We seek the biaxial strain in the (0001) plane at which Ga2SbAs (R3m) has a density of 5.531 g/cm³. A deviation of 0.010 g/cm³ is accepted. The density is calculated with r2SCAN, using VASP. The choice of setting is limited. A run can be made at -2.25, -1.5, -0.75 and 0 % only.

The first run, at -2.25 %, gives 5.602 g/cm³. The current value is too high. We recall that stretching a crystal usually lowers its density. This points to -0.75 % as the next setting, and the calculation gives 5.471 g/cm³. A linear estimate from the last two results points to about -1.44 %. We take the closest setting, -1.5 %, and obtain 5.535 g/cm³. This is within the tolerance. No further run is needed.